At what strain along [0001] under uniaxial stress does TaWMoN3 (R3) reach a mean nearest-neighbour distance of 2.1866 Å, to within 0.0006 Å? Calculations with MACE-MPA-0 in MACE can settle this. You can't pick an arbitrary value here. Runs are possible only at -0.75, 0, +0.75 and +1.5 %.

At 0 % the result is 2.1909 Å. The value so far is too high. Since stretching a crystal usually moves its atoms apart, the next setting to try is -0.75 %, and that gives 2.1867 Å. The result is within the tolerance around the target, which ends the search after two runs.